## How strain along [100] under uniaxial stress controls the band gap of WBr2O2 (Pmma)

Goal of this search: a band gap of 0.589 eV for WBr2O2 (Pmma), with a tolerance of 0.009 eV. The setting varied is strain along [100] under uniaxial stress. Calculations use rev-vdW-DF2 in CP2K 2026.2. Only a limited set of settings is available. It consists of -1, -0.5, 0, +0.5 and +1 %.

The first run, at 0 %, gives 0.571 eV. Too low, then. With one run, the direction is not yet clear. We try +0.5 % next and get 0.531 eV. The result moved away from the target. Next is -0.5 %, on the other side. It gives 0.618 eV. So no available setting works. The neighbours -0.5 % and 0 % bracket 0.589 eV, but both results fall outside the tolerance. 0 % is closest, with 0.571 eV. A straight line through the two results meets the target at roughly -0.19 %.